# Biaxial strain in the plane normal to [001] as a means of setting the volume per atom of CsPbI3 (cubic perovskite)

The question addressed here is what biaxial strain in the plane normal to [001] gives CsPbI3 (cubic perovskite) a volume per atom of 51.23 Å³, allowing a deviation of 0.30 Å³. It is answered by calculations with PBE in the unnamed plane-wave code. The setting may take the values -0.96, 0, +0.81, +2.7 and +4.76 % and no others.

At +0.81 %, the initial calculation yields 52.92 Å³. The result up to this point is too high. Given that stretching a crystal usually gives it more volume, the setting 0 % is taken next, and it gives 52.20 Å³. A linear estimate from the last two results places the target near −1.09 %, so the next run is made at −0.96 %, yielding 51.34 Å³. As this lies within the tolerance around the target value, 51.23 Å³, the search stops here after three runs.